### Matching a required formation energy within a set of crystals that contain silicon

Here is a search problem. Which of these 10 crystals that contain silicon has a formation energy of −1.39 eV/atom to within 0.07 eV/atom? We answer it with GPAW 26.7.0 at the LDA level, one candidate after another.

We start from the volume per atom of the candidates, which earlier calculations provide:

```json
[
  {"candidate": "ZrCo6Si2Ge4", "structure": "P-6m2", "volume per atom (Å³)": 12.139},
  {"candidate": "CuSiBiS", "structure": "R3m", "volume per atom (Å³)": 21.882},
  {"candidate": "HfNiSi", "structure": "half-Heusler", "volume per atom (Å³)": 15.270},
  {"candidate": "SiGe6C3", "structure": "Cm", "volume per atom (Å³)": 14.981},
  {"candidate": "SiGe2", "structure": "fluorite", "volume per atom (Å³)": 18.727},
  {"candidate": "Si3N4", "structure": "P6_3/m", "volume per atom (Å³)": 10.352},
  {"candidate": "Zr2SiGeO8", "structure": "I-4", "volume per atom (Å³)": 9.834},
  {"candidate": "MnSi2", "structure": "I4/mmm", "volume per atom (Å³)": 11.306},
  {"candidate": "ZrSi", "structure": "Pnma", "volume per atom (Å³)": 16.920},
  {"candidate": "SiGe2", "structure": "I4_1/amd", "volume per atom (Å³)": 21.368}
]
```

Among crystals that contain silicon, a larger volume per atom has mostly gone with a higher formation energy in earlier results, which tells us where to look. First up is MnSi2, with a result of −0.38 eV/atom. Too high a result points to a smaller volume per atom, and Zr2SiGeO8, at 9.834 Å³, is calculated next, yielding −3.22 eV/atom. A straight line through the last two results puts the target at a volume per atom of about 10.783 Å³. Of the remaining candidates, Si3N4 comes nearest (10.352 Å³), and it gives −1.40 eV/atom. The result is close enough, so the search can stop here with this crystal.